# Setting the density of Al2AsP (R3m) by varying the biaxial strain in the (0001) plane

The aim is a density of 3.052 g/cm³ for Al2AsP (R3m), within 0.010 g/cm³. The biaxial strain in the (0001) plane required is searched for with PET-MAD-S 1.6 in UPET. No settings other than 0, +1.5, +3 and +4.5 % were considered in the runs.

The first calculation, at +4.5 %, results in 2.855 g/cm³.

The result is too low, and stretching a crystal usually lowers its density. The next setting is therefore +1.5 %, for which 2.990 g/cm³ is obtained.

Linear estimation from the last two results gives about +0.1 %. At 0 %, the nearest setting available, 3.058 g/cm³ is obtained.

With this, the tolerance is satisfied. In total, three runs were made.